# Finding a crystal with a set maximum zone-centre phonon frequency without LO shift among crystals that contain indium

Among 11 crystals that contain indium, we looked for a maximum zone-centre phonon frequency without LO shift of 588.77 cm⁻¹ to within 20.00 cm⁻¹, calculating one candidate at a time with MACE-MPA-0 in MACE 0.3.16. Each candidate's bulk modulus had been calculated earlier. These values are given below.

| candidate | structure | bulk modulus (GPa) |
|---|---|---|
| In2NiCu2Au | P3m1 | 111.1 |
| La2ScInO6 | R3 | 98.4 |
| AlInSiGeO7 | P1 | 152.0 |
| GaInCdTe4 | P222 | 26.9 |
| In2AuSb2 | Aea2 | 46.9 |
| La4InTe3 | I4/mmm | 48.3 |
| GaIn2AsN2 | Imm2 | 90.9 |
| Sc3In2N5 | R3m | 121.5 |
| Al5In | P2/m | 64.7 |
| YIn2N3 | P-3m1 | 149.2 |
| Ga2In2Sb3As | R3m | 45.6 |

For crystals that contain indium, earlier results indicated that the maximum zone-centre phonon frequency without LO shift is mostly higher where the bulk modulus is higher. The choice was guided by this.

1. The search began with AlInSiGeO7. Its maximum zone-centre phonon frequency without LO shift was 1004.51 cm⁻¹.
2. Too high. The next candidate, GaIn2AsN2, had a lower bulk modulus of 90.9 GPa and came out at 508.01 cm⁻¹.
3. Following a straight line through the last two points, we aimed for a bulk modulus of about 100.8 GPa. The nearest remaining crystal, La2ScInO6 at 98.4 GPa, gave 601.47 cm⁻¹.

This crystal met 588.77 cm⁻¹, which ended the search after three runs.